The volume per atom of Fe2CoPd5 (P4/mmm) is to be brought to 13.82 Å³ (tolerance 0.03 Å³) by varying the biaxial strain in the (100) plane. Each run uses PET-OMat-S in UPET. Settings that can be run are limited to -1.5, -0.75, 0, +0.75 and +1.5 %.

Run 1, at 0 %, gives 14.11 Å³. The value is too high. Stretching a crystal usually gives it more volume, so the search moves to −0.75 %, which gives 13.97 Å³.

A linear estimate gives about −1.55 %. Run at −1.5 %, nearest possible: 13.83 Å³. The target was 13.82 Å³, and this result is within tolerance. Done.